### Setting biaxial strain in the (110) plane to obtain a target minimum direct gap for B2PN (I-42d)

For B2PN (I-42d), the biaxial strain in the (110) plane was sought at which the minimum direct gap equalled 2.97 eV to within 0.01 eV. The runs used GFN1-xTB in tblite. Calculations could be carried out only at 0, +0.5, +1 and +1.5 %.

Starting at 0 %, the calculated value was 2.90 eV. A value that was too low came from the first run, which had used the setting at the end of the range. The search therefore continued with +0.5 % on the only side left, and this run gave 2.94 eV.

A linear estimate from the last two runs put the target at about +0.88 %, so the next run was made at the nearest available setting, +1 %. It gave 2.96 eV. The tolerance was met at this point, and the search ended.